Among 9 crystals that contain nitrogen, which reaches a band gap of 0.25 eV to within 0.04 eV? ABINIT calculations with LDA, one candidate at a time, will tell. Structures were relaxed beforehand with r2SCAN.

The table gives the known mean atomic mass of every candidate.

```
candidate         mean atomic mass (u)
Sr3BiN (Pm-3m)                   97.17
ZrWN2 (P-6)                      75.77
YSc3In4N8 (P3m1)                 49.69
InN (rock salt)                  64.41
Ta3Nb2VN3 (Cm)                   91.29
Ti2N2O (I4/mmm)                  27.95
Li2TiN2 (P-3m1)                  17.95
ZrN (rock salt)                  52.62
GaN (P4_2/mnm)                   41.87
```

Among crystals that contain nitrogen, a higher mean atomic mass has mostly gone with a smaller band gap in earlier results, and the search uses this.

The calculation for Ti2N2O, the first candidate, yields 0.56 eV.

The value exceeds the target, so the next candidate has a higher mean atomic mass. GaN, at 41.87 u, gives 1.94 eV.

The result for GaN moved away from the target, against the rule of thumb, so the mean atomic mass is not all that matters. Since that is too high, Sr3BiN, with a higher mean atomic mass of 97.17 u, is next. Result: 0.26 eV.

The crystal fits the target 0.25 eV. The search is finished.